At which share of Si replaced by Ge does the mean nearest-neighbour distance of Si (I4/mmm) reach 2.356 Å, within 0.004 Å? This is answered here by calculations with PBEsol in GPAW. Calculations are available only at the following settings: 0, 25, 62.5, 87.5 and 100 %.

At 0 %, the starting point, the result is 2.343 Å. Run one used an extreme setting and fell short of the target. With only one direction left to try, 62.5 % came next and gave 2.407 Å.

The runs at 0 % and 62.5 % lie on either side of the target. At 25 %, between them, the value is 2.365 Å. No available setting meets the target. Of the neighbouring settings 0 % and 25 %, whose results bracket 2.356 Å, neither is close enough, and 25 % comes nearest with 2.365 Å. Linear interpolation between them puts the target at about 15 %.